Screening crystals with the rock-salt structure by minimum direct gap

The runs below search 8 crystals with the rock-salt structure for one with a minimum direct gap of 5.86 eV, within 0.20 eV. Candidates are taken in turn, and each is calculated with B3PW91 in PySCF. The calculations start from crystal structures that had previously been relaxed with r2SCAN.

The table below gives the mean atomic mass of each candidate, which was already known before the search began.

```
candidate	mean atomic mass (u)
BaS	85
PbSe	143
SnTe	123
KI	83
KCl	37
KBr	60
BaSe	108
BaTe	132
```

In earlier results for crystals with the rock-salt structure, a smaller minimum direct gap mostly appears together with a higher mean atomic mass, and the search used this relation to decide which candidates to calculate. Calculating KCl first yields a minimum direct gap of 6.93 eV. To bring the value down, the search turns to KBr, which has a higher mean atomic mass of 60 u. Its result is 5.95 eV. This crystal is therefore the one the search was looking for, found after two runs.